This search looks for the strain along [001] under uniaxial stress at which W2C (Pbcn) has a volume per atom of 12.375 Å³, within 0.006 Å³. Each run uses PBEsol in VASP 6.6.1. Runs are available only at 0, +0.8, +1.6 and +2.4 %.

At +1.6 %, the first run gives 12.417 Å³. The last result was too high. The next setting was chosen on the side indicated by a known effect. That effect is that stretching a crystal usually gives it more volume. With 0 %, the value is 12.334 Å³. A linear estimate from the last two runs puts the target near +0.79 %. The closest setting is +0.8 %, which gives 12.375 Å³. No further runs are needed. The tolerance is met.